RbCl (rock salt): determination of the share of Rb replaced by Ag required for a specified Poisson's ratio

This memo sets out a search for the share of Rb replaced by Ag giving RbCl (rock salt) a Poisson's ratio of 0.281 within 0.004, using PET-OMAD-S calculations in UPET 0.3.1. Only the settings 0, 25, 75 and 100 % are available for calculation.

At 75 % the result is 0.370. The result exceeds the target, but one run cannot show the trend. A second run at 0 % gives 0.280. The result is within tolerance of the target of 0.281, and the search closes here. Interpolation between the runs suggests that 0.281 exactly corresponds to about 0.8 %.